Search for a target longitudinal speed of sound among crystals of three elements

To find which of 10 crystals of three elements has a longitudinal speed of sound of 3.218 km/s within 0.090 km/s, candidates are calculated singly with SevenNet-l3i5 in SevenNet 0.13.0.

The candidates and their known mean atomic masses are:

| candidate | mean atomic mass (u) |
|---|---|
| Hf3Si3N8 (R3) | 52.3 |
| LuCo4P2 (P4_2/mnm) | 67.5 |
| Ga4P3N (P-43m) | 48.2 |
| Mn2FeSn (Ama2) | 71.1 |
| RuBiO3 (R3c) | 71.6 |
| Ta2MoN3 (P-6m2) | 83.3 |
| SrZrO3 (cubic perovskite) | 45.4 |
| MgZn5O6 (Cm) | 37.3 |
| MgMn2Te3 (P-3m1) | 86.2 |
| Ti2MnFe (P4/mmm) | 51.6 |

Among crystals of three elements, a higher mean atomic mass has mostly gone with a lower longitudinal speed of sound in earlier results. The search uses this to pick the next candidate.

For LuCo4P2, the first candidate, the longitudinal speed of sound comes out as 5.620 km/s.

This is too high, so a crystal with a higher mean atomic mass is next: MgMn2Te3, at 86.2 u. It gives 3.207 km/s.

The crystal matches the target of 3.218 km/s. The search ends after two runs.